The density of states near the Fermi level of Ca (fcc) as we varied the share of Ca replaced by Li

We wanted to find the share of Ca replaced by Li at which Ca (fcc) had a density of states near the Fermi level of 0.53 states/eV per atom, give or take 0.03 states/eV per atom. For that we ran PBE in Elk 10.4.9. The structures we used had already been relaxed with PBEsol, a different method from the one used here. Only the settings 0, 25, 50, 75 and 100 % are admissible for the calculations.

We started at 75 % and got 0.75 states/eV per atom. The value so far was too high. One point could not tell us the direction, so a second run at 100 % was needed, and it gave 0.51 states/eV per atom. This was close enough to 0.53 states/eV per atom, so no further runs were needed.